Using PBEsol in the unnamed plane-wave code, we calculate the elastic constant C12 of 12 crystals of three elements one by one until a value of 92 GPa, within 6 GPa, turns up.

We start from the volume per atom of each candidate, known from earlier calculations:

| candidate | volume per atom (Å³) |
|---|---|
| HfNiSi (half-Heusler) | 15.7 |
| CdGeSe2 (P4/mmm) | 21.9 |
| ZrMoSi2 (R-3m) | 17.0 |
| Zr3RuN4 (I4/mmm) | 11.3 |
| Ta2Al3Pt (R-3m) | 15.3 |
| Na6MnCl8 (Fm-3m) | 23.1 |
| ZnSiN2 (R3m) | 10.4 |
| Ti5AlSb2 (I4/mcm) | 17.4 |
| WMoC (I-4m2) | 12.1 |
| CsInS2 (I4/mcm) | 29.2 |
| TaW2Mo (P4mm) | 16.0 |
| Fe2Co3Ge (P-3m1) | 11.2 |

We choose candidates with one rule in mind: in earlier results for crystals of three elements, those with a larger volume per atom mostly had a lower elastic constant C12.

1. We start with TaW2Mo. Its elastic constant C12 comes out as 184 GPa.
2. The value is above the target. A larger volume per atom is therefore sought, and CsInS2 (29.2 Å³) is calculated next, giving 9 GPa.
3. A linear estimate based on the last two results gives a volume per atom of about 22.9 Å³. The closest remaining candidate, Na6MnCl8 with 23.1 Å³, gives 11 GPa.
4. Because the result is too low, Ti5AlSb2 is calculated next. Its volume per atom of 17.4 Å³ is smaller, and it yields 96 GPa.

The value is within the tolerance, so the search ends with this crystal after four runs.